Our goal is a crystal with a band gap of 4.70 eV, within 0.10 eV, chosen from 11 crystals that contain oxygen. The calculations use r2SCAN in the unnamed code, and we run them for one candidate at a time. For each candidate, the mean nearest-neighbour distance is already known from earlier calculations. The table that follows lists them.

```
candidate   structure  mean nearest-neighbour distance (Å)
SnO2           C222_1                                1.928
KNbO3            P4mm                                2.093
BaSrNbAlO6     I4/mmm                                2.112
ScTaO4         Cmc2_1                                1.951
La2MgGeO6         R-3                                2.019
Ta2O5            Pmm2                                1.932
KNa2AsO4        I-42m                                1.984
Ca4BiSbO         I4mm                                2.712
ThGeO4       I4_1/amd                                1.857
Ba2GaFe3O8         P3                                1.991
ScGaP2O8          P-4                                1.593
```

Earlier calculations on crystals that contain oxygen show a trend that guides our choice: crystals of this kind with a larger mean nearest-neighbour distance mostly have a smaller band gap.

We begin the search with Ca4BiSbO. The result is 1.26 eV.

Too low, so next comes BaSrNbAlO6 with a smaller mean nearest-neighbour distance of 2.112 Å, giving 0.79 eV.

Against our expectation, BaSrNbAlO6 lands further from the target. This reminds us that the mean nearest-neighbour distance is not the whole story. We carry on with the search. Since the value is too low, a crystal with a smaller mean nearest-neighbour distance is chosen next. This is ScGaP2O8, with 1.593 Å, and it gives 5.72 eV.

To bring the value down, a crystal with a larger mean nearest-neighbour distance is needed. ThGeO4, with a mean nearest-neighbour distance of 1.857 Å, gives 4.71 eV.

This falls within the tolerance, so the search is complete after four runs, and this crystal is our answer.